Among 17 sheets that contain tellurium, one is wanted with a minimum direct gap of 1.21 eV, give or take 0.05 eV. The minimum direct gap comes from PBE+D3(BJ) calculations in GPAW 26.7.0, run for one candidate at a time.

The mean nearest-neighbour distance of each candidate comes from earlier calculations and is collected in the following table.

| candidate | form | mean nearest-neighbour distance (Å) |
|---|---|---|
| GaInTe2 | turned 180°, Te over Ga | 2.69 |
| ScSb3Te4Se2 | 2 layers | 2.83 |
| Ga5InTe6 | single layer | 2.59 |
| As2Te3 | 3 layers | 2.74 |
| AlGaTe2 | 2 layers | 2.58 |
| PtTe2 | single layer | 2.69 |
| BiSbTe2Se | parallel, Te over Te | 3.00 |
| InTe | parallel, Te over a hollow | 2.82 |
| Al2TeSe | turned 180°, Se over a hollow | 2.55 |
| PtTeSe | parallel, Te over Se | 2.59 |
| PdPtTe2Se2 | single layer | 2.59 |
| GaInTeSe | turned 180°, Te over Se | 2.64 |
| W2Mo2TeSe7 | single layer | 2.55 |
| Sb4AsTe4Br | 2 layers | 2.91 |
| BiTeI | 3 layers | 3.11 |
| Ga3TeSe2 | single layer | 2.50 |
| ScInTe2S | turned 180°, S over a deeper Te | 2.75 |

As a guide, earlier results show that sheets that contain tellurium with a larger mean nearest-neighbour distance mostly have a smaller minimum direct gap.

The first crystal calculated is GaInTe2. Its minimum direct gap is 0.98 eV. Since the result is below the target, a crystal with a smaller mean nearest-neighbour distance comes next. Ga5InTe6, at 2.59 Å, gives 1.38 eV. A straight line through the last two results puts the target at a mean nearest-neighbour distance of about 2.63 Å. Of the candidates left, GaInTeSe comes nearest, at 2.64 Å, and gives 1.26 eV. The result falls within the tolerance, so this crystal is the answer and no more candidates need checking.